Calculations with PBEsol in VASP 6.6.1 serve to find the shear strain between [100] and [001] at which the band gap of BaTiO3 (Amm2) equals 2.180 eV within 0.006 eV. Runs could be performed at 0, +1.12, +2.25 and +3.38 % and at no other settings.

At +3.38 %, the first run yields 2.217 eV. The first run, at the extreme end of the available settings, gives a value above the target, so only the settings on one side remain. The next is +2.25 %, which gives 2.193 eV.

A straight line through the last two runs reaches the target at about +1.6 %. The nearest available setting, +1.12 %, gives 2.165 eV. Neither +1.12 % nor +2.25 %, adjacent among the available settings, gives a result within the tolerance, although the target of 2.180 eV lies between them. The better of the two is +2.25 %, with 2.193 eV. A straight line through both results meets the target at roughly +1.7 %.